Among 8 crystals of space group P-3m1, we look for a maximum lasting d-shell moment of 0.06 μB within 0.01 μB, calculating one candidate after another with PBEsol+DMFT in w2dynamics. The crystal structures had been relaxed with r2SCAN before these calculations. The calculations assume a paramagnet at 600 K.

The table lists the maximum instantaneous d-shell moment for each candidate, taken from earlier calculations.

\begin{tabular}{lr}
\hline
candidate & max. instantaneous moment of a d shell (μB) \\
\hline
Ti3AsO2 & 1.59 \\
AlCo2Ge2 & 1.32 \\
Ti3SbO2 & 1.62 \\
Ti3NO2 & 1.61 \\
Al3NiRh2 & 1.10 \\
NiAuSn2 & 0.95 \\
TiVN2 & 1.98 \\
Ti3PO2 & 1.60 \\
\hline
\end{tabular}

Candidates are chosen using a trend seen in earlier results for crystals of space group P-3m1. Those with a larger maximum instantaneous d-shell moment mostly show a larger maximum lasting d-shell moment.

1. The calculation for Al3NiRh2, the first candidate, yields a maximum lasting d-shell moment of 0.12 μB.
2. This is too high, so the next candidate has a smaller maximum instantaneous d-shell moment: NiAuSn2, with 0.95 μB. It gives 0.06 μB.

That meets the target of 0.06 μB within the tolerance. The search ends here, after two runs.